Al2O3 (C2/m): finding the biaxial strain in the (001) plane for a given mean nearest-neighbour distance

Find the biaxial strain in the (001) plane that brings the mean nearest-neighbour distance of Al2O3 (C2/m) to 1.7912 Å within 0.0010 Å. Calculations use PET-MAD-S 1.6 in UPET. We may carry out runs at -2, -1, 0, +1 and +2 % and at no intermediate or additional settings.

The first run, at +2 %, gives 1.7952 Å. The current result is too high. Given that stretching a crystal usually moves its atoms apart, +1 % is the sensible next choice, and it yields 1.7908 Å. That lies within the tolerance, and the search is complete after two runs. By interpolation, the setting for exactly 1.7912 Å is about +1.09 %.